For TaNbCo4 (P-3m1), the biaxial strain in the (0001) plane that gives a net spin moment per atom of 0.240 μB, within 0.020 μB, is sought with PBE calculations in VASP 6.6.1. The search is limited to runs at -2, -1, 0, +1 and +2 %.

The first run, at +1 %, gives 0.371 μB. One run cannot tell which way lowers the value. A run at +2 % gives 0.399 μB. The last step went the wrong way, so -1 %, on the other side, is next. It gives 0.230 μB. The result lies within tolerance, and the search is complete after three runs.